I looked for a crystal among 9 crystals that contain oxygen whose elastic constant C44 is 62.4 GPa to within 3.0 GPa, computing one at a time with PBEsol in the unnamed plane-wave code. Here are the candidates with their formation energy, taken from earlier calculations:

```json
[
  {"candidate": "BaSrTi2O6", "structure": "Fm-3m", "formation energy (eV/atom)": -3.2337},
  {"candidate": "YGaO3", "structure": "P6_3cm", "formation energy (eV/atom)": -2.8149},
  {"candidate": "Na2TaNbO6", "structure": "P4/mmm", "formation energy (eV/atom)": -2.6089},
  {"candidate": "Ba3ZrHf2O9", "structure": "P-3m1", "formation energy (eV/atom)": -3.4120},
  {"candidate": "NbGaO4", "structure": "I-4m2", "formation energy (eV/atom)": -2.3274},
  {"candidate": "TiO2", "structure": "I4_1/amd", "formation energy (eV/atom)": -3.1352},
  {"candidate": "Y2GaInO6", "structure": "R3", "formation energy (eV/atom)": -2.6397},
  {"candidate": "GaIrO4", "structure": "I4_1md", "formation energy (eV/atom)": -1.2770},
  {"candidate": "SnO2", "structure": "P3_221", "formation energy (eV/atom)": -1.3508}
]
```

Going by past results for crystals that contain oxygen, those with a higher formation energy mostly show a lower elastic constant C44, and the candidate is chosen accordingly.

The first candidate is Ba3ZrHf2O9, with an elastic constant C44 of 114.4 GPa.

Too high. A higher formation energy should help, so NbGaO4 (-2.3274 eV/atom) comes next and yields 34.3 GPa.

A linear estimate from the last two points gives a formation energy of about -2.7079 eV/atom. Y2GaInO6 (-2.6397 eV/atom) is nearest and gives 62.0 GPa.

So this one matches 62.4 GPa, and the search ends here.